Finding the pressure that gives ZrHfV2Si4 (Pmm2) a chosen lattice parameter b

My aim was to find the pressure for which the lattice parameter b of ZrHfV2Si4 (Pmm2) comes to 7.16 Å with an accuracy of 0.01 Å. I did this with r2SCAN in GPAW. My calculations are limited to the settings 0, 2.5, 5 and 10 GPa.

My first run, at 0 GPa, gave 7.33 Å.

Because pressure usually shortens the lattice parameters, and my value was too high, I tried 5 GPa next and obtained 7.25 Å.

A linear estimate from the last two runs put the target at about 10.6 GPa. I could not use that value exactly, so I ran 10 GPa instead and obtained 7.17 Å.

Because this result is within the tolerance of the target, I did not need any further runs.